Screening crystals of space group Pm-3m that contain lead for a target linear thermal expansion coefficient at 300 K

The target is a linear thermal expansion coefficient at 300 K of 14.9 ×10⁻⁶/K ± 0.5 ×10⁻⁶/K. Among 10 crystals of space group Pm-3m that contain lead, candidates are calculated one by one using PBEsol (VASP 6.6.1).

Earlier calculations give the shear modulus of each candidate:

```
candidate  shear modulus (GPa)
Sc3PbC                      83
SrPb3Te4                    23
Cd3PbF8                     27
SrPb3F8                     26
Sr3PbO                      38
Ca3PbTe4                    24
Ba3PbO                      27
Lu3PbC                      70
Ca3PbO                      48
CaPb3F8                     27
```

The selection is guided by earlier results for crystals of space group Pm-3m that contain lead: in these, the linear thermal expansion coefficient at 300 K mostly falls as the shear modulus rises.

The search starts with Cd3PbF8: 20.2 ×10⁻⁶/K. Since the result is too high, the next candidate has a higher shear modulus. Ca3PbO, with 48 GPa, gives 15.5 ×10⁻⁶/K. This is above the target, so the next candidate has a higher shear modulus: Lu3PbC, with a shear modulus of 70 GPa. It gives 9.2 ×10⁻⁶/K. We find no crystal that meets the criterion. The expected shear modulus lies between 48 GPa and 70 GPa, as inferred from the computed values and the rule used to select candidates. None of the candidates not yet computed has a shear modulus in that range. The closest computed value, 15.5 ×10⁻⁶/K, belongs to Ca3PbO.